# Results of the longitudinal speed of sound search over crystals that contain gallium

To find which of 11 crystals that contain gallium reaches a longitudinal speed of sound of 6.051 km/s (within 0.200 km/s), I calculated candidates one after the other using PET-OMAD-S+D3(BJ) in UPET 0.3.1. For guidance I had the mean atomic mass of all candidates already, as in this table.

```
candidate            mean atomic mass (u)
Ga4InSb5 (I-4m2)                    100.3
Ga5As2P3 (Imm2)                      59.1
AlGa2N3 (I-4m2)                      34.7
Al4GaP5 (Cm)                         33.3
GaBiTeO6 (P312)                      55.8
Ga4InSb3As2 (I-4m2)                  90.9
Ga4In4As7P (Pm)                      80.8
ScGa2In3N6 (C2/m)                    51.1
Y2Sc4GaInN8 (Pm)                     40.9
GaInAs2 (Pmm2)                       83.6
Al2Ga3As2P3 (R3m)                    50.6
```

Earlier results for crystals that contain gallium show that those with a higher mean atomic mass mostly have a lower longitudinal speed of sound, so I used that to guide the choice.

The first candidate was Ga4InSb3As2, and its longitudinal speed of sound came out as 3.962 km/s. With the result too low, Ga5As2P3 came next because of its lower mean atomic mass (59.1 u). It gave 5.304 km/s. A straight line through the last two results puts the target at a mean atomic mass of about 41.4 u. Of the candidates left, Y2Sc4GaInN8 comes nearest (40.9 u), and it gave 7.737 km/s. A linear estimate from the last two results gives a mean atomic mass of about 53.5 u. The nearest candidate still left was GaBiTeO6 (55.8 u), which gave 5.600 km/s. The last two results, joined by a straight line, point to a mean atomic mass of about 52.7 u. Among those left, ScGa2In3N6 is closest with 51.1 u. Its result was 6.717 km/s. The search has come to an end without a match. Going by the results so far and the rule that guided the search, the crystal we want should have a mean atomic mass between 51.1 u and 55.8 u, but none of the untried candidates falls in that range. The closest I got was GaBiTeO6, at 5.600 km/s.